# Adjustment of the share of S replaced by Te for a chosen volume per atom of Mg2SeS (R-3m)

To find the share of S replaced by Te that gives Mg2SeS (R-3m) a volume per atom of 22.0 Å³ within 0.2 Å³, I ran a series of PET-OMAD-S calculations with UPET 0.3.1. I could run the calculations only at the following settings: 0, 25, 50, 75 and 100 %.

I began at 0 %, which gave 18.8 Å³. Since the first result, taken at the outermost setting, was too low, only one direction was left to explore. The next run used 50 % and returned 20.9 Å³. A linear estimate from the last two results puts the target near 76 %. I used the closest available setting, 75 %, which gave 21.9 Å³. Since this value lies within the tolerance, no further runs were needed, and the search took three runs in total.